We want to find the shear strain between [0001] and [1-100] at which the mean nearest-neighbour distance of NaCrSe2 (R-3m) comes to 2.6493 Å, to within 0.0020 Å, using PW91 calculations in VASP. We can run the calculation at 0, +1.5, +3 and +4.5 %, but not at settings between these values.

At 0 %, the starting point, the result is 2.6742 Å.

The first run already used the setting at the end of the range, and its value came out too high. Only settings on one side remain, so the next run used +1.5 %, which gave 2.6623 Å.

A straight line through the last two runs reaches the target at about +3.1 %. The nearest setting available is +3 %, and it gives 2.6503 Å.

That meets the target of 2.6493 Å within the tolerance, which ends the search after three runs.

For reference, all of these runs are collected in the following table in the order they were carried out.

| strain (%) | mean nearest-neighbour distance (Å) |
|---|---|
| 0 | 2.6742 |
| 1.5 | 2.6623 |
| 3 | 2.6503 |